Pressure required for a given volume per atom of ZrPtAs2Cl2 (P2/m)

The aim is to find the pressure at which ZrPtAs2Cl2 (P2/m) has a volume per atom of 19.36 Å³, within 0.10 Å³. The volume per atom is calculated with PBE+D3(BJ) in VASP. The settings at which a run can be performed are 0, 1.5, 3, 4.5 and 6 GPa, and no intermediate values are available.

The first run, at 0 GPa, gives 21.29 Å³. 3 GPa is chosen next because the value so far is too high and pressure lowers the volume per atom. It gives 19.89 Å³. A straight line through the two latest results gives about 4.1 GPa. The nearest setting that can be used is 4.5 GPa. It gives 19.33 Å³. That lies within the tolerance, so no further run is needed. Total: three runs.